The effective electron mass of 12 crystals that contain barium is to be calculated with LDA in GPAW, one candidate at a time, until one meets 0.94 mₑ within 0.02 mₑ. All structures had previously been relaxed with PBEsol, a different method from the one used for the properties.

Earlier calculations provide the band gap for every candidate, as summarised below.

| candidate | structure | band gap (eV) |
|---|---|---|
| Ba3HfTi2O9 | P-3m1 | 2.100 |
| BaGeO3 | R-3m | 1.844 |
| BaCaCu4O4 | I-4m2 | 1.556 |
| Ba2ZrPbO6 | P4/mmm | 0.588 |
| BaCuSeF | P4/nmm | 1.330 |
| BaHf2PbO6 | Pmm2 | 3.471 |
| BaSb2O6 | P-31m | 2.945 |
| BaSrHfSnO6 | I-4 | 3.992 |
| BaSrTi2O6 | P4/mmm | 1.763 |
| Ba2TiPbO6 | P4mm | 1.100 |
| BaMg2Sb2 | P-3m1 | 0.796 |
| BaSrTi2O6 | R3m | 2.079 |

Among crystals that contain barium, a larger band gap has mostly gone with a larger effective electron mass in earlier results, which helped direct the search. For the first candidate, BaSrTi2O6 (P4/mmm), the calculation gives 0.55 mₑ. With the result too low, the search moves to BaHf2PbO6, whose band gap of 3.471 eV is larger, and obtains 0.95 mₑ. This is the crystal that was sought, and the search ends here.